The study seeks the strain along [0001] under uniaxial stress at which Si3Ge3N8 (P-6) has a uniaxial stress of -8.790 GPa, within 0.800 GPa. We run PBE in VASP 6.6.1 to find it. Runs are available at -2, -1, +1 and +2 % and at no other setting.

Our first run uses -1 % and returns -4.301 GPa. With the value too high, the study turns to the side that the physics favours, because more stretching needs more tensile stress. It runs -2 % and obtains -8.887 GPa. The result lies within the tolerance, which ends the search after two runs. Interpolating between the runs, we expect exactly -8.790 GPa at about -1.98 %.